My aim was to find the share of C replaced by Ge for which the formation energy of Sn3C5 (P-43m) comes to 0.771 eV/atom with an accuracy of 0.020 eV/atom. I did this with LDA in CP2K. My calculations are limited to the settings 0, 40, 60, 80 and 100 %.

I began with a run at 0 %, which gave 1.216 eV/atom. I began with the extreme setting, but the value it gave was too high. All remaining settings lay on one side of it. With 60 % I obtained 0.713 eV/atom. The target lay between the results at 0 % and 60 %, so I tried 40 %, which lies between them. It gave 0.764 eV/atom. The result is within the tolerance, which ended the search after three runs. If I interpolate between the runs, exactly 0.771 eV/atom would be reached at about 39.4 %.